The aim is to find, among 10 crystals that contain caesium, a crystal with a mean nearest-neighbour distance of 3.16 Å, to within 0.02 Å. Each candidate is calculated in turn with r2SCAN+rVV10 in the unnamed code. The table shows the mean atomic mass, which is known for all candidates.

<table>
<tr><th>candidate</th><th>mean atomic mass (u)</th></tr>
<tr><td>Cs2SnCl6 (Fm-3m)</td><td>66.4</td></tr>
<tr><td>CsLiCoF4 (P4/mmm)</td><td>39.3</td></tr>
<tr><td>Cs2Pb2O3 (R-3m)</td><td>104.0</td></tr>
<tr><td>CsTlSnCl6 (F-43m)</td><td>74.3</td></tr>
<tr><td>Cs2Pb2I3Cl3 (P-4m2)</td><td>116.7</td></tr>
<tr><td>Cs4Ag3AuO4 (Fmm2)</td><td>93.0</td></tr>
<tr><td>CsAgO (I4/mmm)</td><td>85.6</td></tr>
<tr><td>CsRbK2Nb4O12 (I4/mmm)</td><td>43.0</td></tr>
<tr><td>CsLiCdF4 (P4/mmm)</td><td>46.9</td></tr>
<tr><td>Cs4AgAu3O4 (Fmm2)</td><td>107.9</td></tr>
</table>

I rely on a trend from earlier results for crystals that contain caesium: those whose mean atomic mass is higher mostly have a mean nearest-neighbour distance that is larger. Starting with Cs4Ag3AuO4, I obtain 2.34 Å. Too low. I pick Cs2Pb2I3Cl3, with a higher mean atomic mass of 116.7 u, and get 3.16 Å. The result is close enough to 3.16 Å. I take this crystal as the answer.